A target band gap among crystals of space group Imm2

Target: a band gap of 1.0 eV, within 0.1 eV, among 10 crystals of space group Imm2. Candidates are computed in turn with PBE in FLEUR. Relaxation of the structures was done earlier with LDA, not with the method used here. The mean atomic mass of each candidate is already known:

```
candidate     mean atomic mass (u)
TaNbN2                       75.47
MgSc2ZnAl2O8                 25.83
CoNiPtSi6                    53.47
TaNbSb2                     129.34
SiC                          20.05
GaIn2P3                      65.38
Ti3MoN2                      44.59
TaNbP2                       83.95
Al3AsP2                      36.30
Al3As2P                      43.63
```

Among crystals of space group Imm2, those whose mean atomic mass is higher have mostly shown a smaller band gap in earlier results. The search uses this as a guide. Starting with MgSc2ZnAl2O8, the calculated band gap is 4.0 eV. The result is too high. Next comes TaNbP2, whose mean atomic mass is higher (83.95 u). It gives 0.0 eV. Linear estimate: a mean atomic mass of about 69.42 u. Nearest remaining candidate GaIn2P3 (65.38 u), result 1.0 eV. This crystal is the one the search was looking for.